For CoNi3Si8 (Cmmm), the strain along [001] under uniaxial stress is sought at which the transverse strain equals 0.53 % within a tolerance of 0.09 %. The transverse strain is calculated with CHGNet 0.3.0 using the chgnet package. Calculations are available only at -2, -1, +1 and +2 %.

At +2 %, the starting point, the calculation gives -1.06 %.

The value obtained so far is too low. Since a crystal that is stretched in one direction usually shrinks across it, the next setting is -1 %, which gives 0.47 %. This lies within the tolerance, and no further runs are required.